### Finding the pressure that gives TaNbN2 (Pmm2) a chosen lattice parameter b

At what pressure does the lattice parameter b of TaNbN2 (Pmm2) come to 2.943 Å, within 0.003 Å? I answered this with PET-OMat-S calculations in UPET 0.3.1. For this part of the report, the only settings that could be modelled were 0, 5, 10 and 15 GPa.

At 0 GPa, the first calculation gives 2.968 Å. It is known that pressure usually shortens the lattice parameters. As the result up to this point was too high, this pointed towards 10 GPa, which gave 2.938 Å.

The target is bracketed by the runs at 0 GPa and 10 GPa, and the run at 5 GPa, in between, gives 2.952 Å. Although 2.943 Å falls between the results for the adjacent settings 5 GPa and 10 GPa, neither result is within the tolerance, so no suitable setting was found. The best available is 10 GPa, which gives 2.938 Å. A linear estimate between the two places the target at about 8.2 GPa.

The following table brings together all of the runs, listed in the order they were completed.

| pressure (GPa) | b (Å) |
|---|---|
| 0 | 2.968 |
| 10 | 2.938 |
| 5 | 2.952 |